Exercise: screening crystals that contain bromine by formation energy

Problem: among 11 crystals that contain bromine, find one with a formation energy within 0.030 eV/atom of -2.091 eV/atom. Method: revPBE+D3(BJ), in CP2K 2026.2, calculating one candidate after another.

To guide the search, we use the mean atomic mass of each candidate, which is already available:

| candidate | mean atomic mass (u) |
|---|---|
| CsPbBr3 (cubic perovskite) | 116 |
| Cs2LiInBr6 (P4/mmm) | 87 |
| K3BrCl2 (P-6m2) | 45 |
| Rb2InAgBr5Cl (I4mm) | 83 |
| CsLiBr2 (P4/nmm) | 75 |
| Rb2InAgBr6 (Fm-3m) | 87 |
| SrHgPBr (Pmm2) | 100 |
| CsPbI2Br (Pmmm) | 135 |
| Cs2Li2BrCl3 (P-4m2) | 58 |
| RbPbBr3 (cubic perovskite) | 106 |
| Rb2GeSnIBr5 (Pmmm) | 89 |

Earlier calculations on crystals that contain bromine show that the formation energy mostly increases with the mean atomic mass. This rule, which we apply only to crystals that contain bromine, guides the choice.

1. A calculation for Cs2LiInBr6 comes first and yields -1.629 eV/atom.
2. The result is above the target. The next candidate should have a lower mean atomic mass, so we take K3BrCl2 (45 u) and obtain -2.102 eV/atom.

That matches the target of -2.091 eV/atom, and the search is complete.